This page records a search among 15 crystals of three elements for an effective hole mass of 1.38 mₑ (tolerance 0.07 mₑ). Each candidate was calculated individually with PBEsol as implemented in GPAW. The table below gives, for each candidate, the band gap obtained in earlier calculations.

| candidate | band gap (eV) |
|---|---|
| Li3Cu2Cl5 (C2/m) | 1.60 |
| In2HgTe4 (I-4) | 0.51 |
| KTlBr2 (P-3m1) | 3.03 |
| Na4H3F (Pm-3m) | 3.66 |
| Si3Sn3N8 (C2) | 1.24 |
| CdGeO3 (R-3c) | 1.08 |
| TiSi2N4 (R3m) | 1.59 |
| Hf2N2O (Cm) | 1.81 |
| AuBiS2 (P-6m2) | 0.67 |
| SiSnSe4 (C2) | 0.95 |
| AlInAs2 (Pmn2_1) | 0.59 |
| ZnCd6S7 (Cm) | 1.06 |
| LiPSe2 (Cc) | 0.53 |
| CaPbO2 (P-6m2) | 1.42 |
| Li9Sb2As (Cmcm) | 0.46 |

For crystals of three elements, earlier results indicate that the effective hole mass is mostly larger where the band gap is larger. The choice of candidates follows this tendency.

The first candidate is In2HgTe4, whose effective hole mass comes out as 0.12 mₑ. To raise the result, a candidate with a larger band gap is needed. Hf2N2O, at 1.81 eV, gives 1.28 mₑ. The next candidate is KTlBr2, selected for its larger band gap of 3.03 eV, since the previous value was too low. Its result is 1.05 mₑ. Against the rule of thumb, KTlBr2 takes the result further from the target. This indicates that the band gap does not account for everything, and the search is continued. As the result falls short of the target, the search moves to a larger band gap. The next candidate, Na4H3F (3.66 eV), yields 1.42 mₑ. Since the value is within the tolerance, this crystal is identified as the one sought, and no further candidates need to be examined.